This section determines, by calculation with LDA in the unnamed plane-wave code, the strain along [001] under uniaxial stress that gives SiGe (zinc blende) a band gap of 0.21 eV to within 0.01 eV. At settings other than 0, +1.2, +2.4 and +3.6 %, no runs could be done.

The calculation at 0 % serves as a starting point and gives 0.44 eV.
The first run was made at one end of the available range of settings, and its value was too high. Only settings on one side therefore remain, and the next run, at +1.2 %, gives 0.36 eV.
Drawing a straight line through the two most recent results gives an estimate of about +3.4 %. At the nearest available setting, +3.6 %, the value is 0.22 eV.
Since this value satisfies the tolerance, the search terminates after three runs.

For reference, the complete sequence of runs is given below.

| strain (%) | band gap (eV) |
|---|---|
| 0 | 0.44 |
| 1.2 | 0.36 |
| 3.6 | 0.22 |